Among 9 crystals of two elements, which one has an estimated Vickers hardness of 3.10 GPa (within 0.10 GPa)? We compute candidates singly with PBE+D3 in GPAW 26.7.0. The table below lists the bulk modulus for each candidate, taken from earlier calculations.

```
candidate    structure  bulk modulus (GPa)
GaSb          wurtzite               49.20
GaAs          wurtzite               66.51
AlAs          wurtzite               70.86
InN        zinc blende              128.34
InSb          wurtzite               42.17
SiC             P6_3mc              219.22
GaP               R-3m               76.72
GaP        zinc blende               82.41
AlSb          wurtzite               53.18
```

For crystals of two elements, earlier results link a higher bulk modulus mostly to a higher estimated Vickers hardness. We pick candidates with this in mind. A first calculation for SiC yields 28.32 GPa. Since the value is too high, we choose InSb, with a lower bulk modulus of 42.17 GPa, and obtain 3.04 GPa. The result satisfies the target 3.10 GPa, so the search ends here. It takes two runs.